Goal: a transverse strain of 0.6 % for Ta5W2C7 (R-3m), within 0.1 %, by tuning the strain along [1-100] under uniaxial stress. Calculations: PET-OMat-S in UPET. I can only run the calculations at -2, -1, +1 and +2 %.

First setting tried: −1 %. Result: 0.3 %.

The current value is too low, and a crystal that is stretched in one direction usually shrinks across it. That points me to −2 %, which came out at 0.6 %.

That matches 0.6 % within tolerance. Done.